Target density of states near the Fermi level in crystals of space group P4/mmm that contain oxygen

Using vdW-DF-C09 in SIESTA, the density of states near the Fermi level is calculated for candidates from 9 crystals of space group P4/mmm that contain oxygen in turn until one lies within 0.008 states/eV per atom of 0.103 states/eV per atom. Before the present calculations, each structure was relaxed with PBEsol. The following table gives the known mean atomic mass of each candidate.

```
candidate,mean atomic mass (u)
Ba2NbFeO6,52
La2ScRuO6,52
La2ScFeO6,47
BaNb2PbO6,63
VRuBi2O6,67
La2ScTiO6,47
La2AlNiO6,46
Ba2TiNbO6,51
La2ScBiO6,63
```

The choice is guided by earlier results for crystals of space group P4/mmm that contain oxygen: a higher density of states near the Fermi level is mostly found where the mean atomic mass is higher.

The first candidate is Ba2NbFeO6, with a density of states near the Fermi level of 0.256 states/eV per atom. To bring the value down, La2AlNiO6 is calculated next, with a lower mean atomic mass of 46 u. It yields 0.102 states/eV per atom. The value falls inside the tolerance. This is the crystal the search was for.